Finding the thickness of a film with (0001) faces that gives MgTiO3 (R-3) a chosen electron affinity

For MgTiO3 (R-3), we search for the thickness of a film with (0001) faces that gives an electron affinity of 2.480 eV, within 0.001 eV, using LDA as implemented in CP2K 2026.2. Before these calculations, the crystal structures are relaxed with r2SCAN. We compute this quantity only at 4.6, 9.2, 13.9 and 18.5 Å.

We start at 9.2 Å and obtain 2.457 eV. Being too low, this result needs a second run to indicate the direction. At 18.5 Å, we obtain 2.483 eV.

We place the next run at 13.9 Å, between 9.2 Å and 18.5 Å, whose results bracket the target, and obtain 2.480 eV. The result meets the tolerance, and no further runs are needed.